My goal was a minimum direct gap of 1.144 eV for Al2GaAs3 (I-4m2), within 0.020 eV, by adjusting the biaxial strain in the (110) plane. I did the calculations in GPAW 26.7.0 at the LDA level. The settings available to me are 0, +1, +2 and +3 %, and nothing in between.

My first run, at 0 %, gave 1.257 eV. The value from my first run was too high, and that run had used the last setting available in that direction. That left one side only, so I tried +2 % and got 1.047 eV. The last two runs, joined by a straight line, point to about +1.1 %. I went with +1 %, the closest I could do, which gave 1.156 eV. That falls within the tolerance, so I did not need further runs. It took three runs in all.